The question is simple: for which share of Mo replaced by Nb does the density of MoS2 (P6_3/mmc) come to 4.29 g/cm³, within a margin of 0.02 g/cm³? Calculations with rVV10 in the unnamed plane-wave code supply the answer. Any answer has to come from a short list, since runs are available at 0, 25, 50, 75 and 100 % and nowhere in between.

The opening run is made at 0 % and returns 4.78 g/cm³. The search began at an extreme setting, and the result came out too high. That leaves settings on one side only. Trying 50 % next gives 4.55 g/cm³.

The change was in the right direction, though too small. Pushing on to 100 % gives 4.30 g/cm³. The result is within the tolerance, so the search finishes after three runs.